**What biaxial strain in the (0001) plane gives MgGeN2 (P3m1) the mean nearest-neighbour distance we are after**

The aim was a mean nearest-neighbour distance of 1.8820 Å for MgGeN2 (P3m1), within 0.0010 Å, by adjusting the biaxial strain in the (0001) plane. All runs were PET-MAD-S 1.6 calculations in UPET. I should mention that I'm limited to -0.8, 0, +0.8 and +1.6 %, and runs at any other setting aren't possible.

Starting at −0.8 %, I obtained 1.8662 Å.
Because stretching a crystal usually moves its atoms apart, a value that is too low tells you which side of the range to search. I therefore went to +0.8 % and got 1.8785 Å.
Drawing a straight line through the last two results gives about +1.26 % for the target. The closest setting I could use was +1.6 %, and there the result was 1.8848 Å.
So the search ends without a match. The target, 1.8820 Å, falls between the results for the neighbouring settings +0.8 % and +1.6 %, and neither is within the tolerance. The closest result is 1.8848 Å, for +1.6 %. On a straight line between the two, the target would be met at about +1.24 %.